### Adjusting the Fermi velocity of Cu (hcp) by varying the pressure

A search was made for the pressure at which the Fermi velocity of Cu (hcp) equals 9.556 ×10⁵ m/s to within 0.005 ×10⁵ m/s, using PBEsol as implemented in Elk. Calculations are available only at 0, 3, 6 and 9 GPa, so the search is confined to these settings.

The first calculation, at 9 GPa, gives 9.666 ×10⁵ m/s. With the first run placed at one end of the range of settings and its result too high, the remaining candidates all lay on one side, and the following run, at 3 GPa, gave 9.594 ×10⁵ m/s. A straight line through the last two results reaches the target at about −0.2 GPa. The nearest available setting is 0 GPa, which gives 9.558 ×10⁵ m/s. This is close enough to the target of 9.556 ×10⁵ m/s, and the search ended after three runs.